# Finding the biaxial strain in the (001) plane at which MgZn3S4 (Pmm2) reaches a target volume per atom

The question is which biaxial strain in the (001) plane gives MgZn3S4 (Pmm2) a volume per atom of 21.312 Å³, with a tolerance of 0.020 Å³. PBE calculations in VASP 6.6.1 settle it. Runs are restricted to 0, +1, +2 and +3 %, and the search is confined to these settings.

The search begins at 0 %, with a result of 20.883 Å³.

It is known that stretching a crystal usually gives it more volume. Because the current value is too low, the next run used +2 % and obtained 21.183 Å³.

The last two runs, joined by a straight line, point to about +2.9 %. At +3 %, the nearest available setting, the result is 21.318 Å³.

Since the result is within the tolerance, the search ends.

The following table gathers these runs in the order in which they were made.

| strain (%) | volume per atom (Å³) |
|---|---|
| 0 | 20.883 |
| 2 | 21.183 |
| 3 | 21.318 |